At which biaxial strain in the (001) plane does the density of AlInAsP (Pmm2) reach 4.172 g/cm³, within 0.005 g/cm³? I answer this question with calculations using MACE-MPA-0 in MACE. The available data are limited to the settings -1.5, -0.75, 0, +0.75 and +1.5 %.

The first run, at 0 %, gives 4.153 g/cm³.

The value so far is too low. Since stretching a crystal usually lowers its density, I move to −1.5 %, which gives 4.198 g/cm³.

Drawing a straight line through the two most recent points, I expect the target at about −0.63 %. The nearest setting I can use is −0.75 %, giving 4.175 g/cm³.

With this result inside the tolerance, no further runs are needed. The search took three runs.